Target: a density of 14.21 g/cm³ for FePd2Pt (Heusler), within 0.03 g/cm³. Setting varied: pressure. Method: EAM in LAMMPS. The data set covers 0, 2, 4, 6 and 8 GPa and no other settings.

The first run, at 0 GPa, gives 14.06 g/cm³. So far the result is too low. We know that pressure raises the density. This points to 2 GPa, which gives 14.21 g/cm³. This is close enough to 14.21 g/cm³. The search is complete.